### Crystals of space group Cm: locating a crystal with a prescribed minimum direct gap

To identify a crystal with a minimum direct gap of 2.16 eV (tolerance 0.20 eV) among 9 crystals of space group Cm, LDA calculations were run in VASP 6.6.1 for one candidate at a time. These calculations were performed on structures previously relaxed with PBEsol.

The table below lists the mean atomic mass, known in advance for each candidate.

| candidate | mean atomic mass (u) |
|---|---|
| GeSnTe2 | 111.63 |
| ZnBe2CdTe3Se | 82.20 |
| Si2Ge | 42.93 |
| Si3Ge2 | 45.90 |
| Si5Ge2 | 40.81 |
| Al3GaO6 | 24.67 |
| AlInO3 | 37.96 |
| Cd4Te3Se | 113.93 |
| ScAlO3 | 23.99 |

Earlier results for crystals of space group Cm had shown a tendency for those with a higher mean atomic mass to have a smaller minimum direct gap, and the search made use of this.

1. For Si5Ge2, the first crystal calculated, the result was 0.60 eV.
2. The next candidate, ScAlO3, was chosen for its lower mean atomic mass of 23.99 u, because the previous value was too low. It gave 4.19 eV.
3. From the last two results, a straight line indicated a mean atomic mass of about 33.50 u. Of the crystals not yet calculated, AlInO3 (37.96 u) was closest and gave 2.15 eV.

This crystal was therefore the one sought, and the search ended.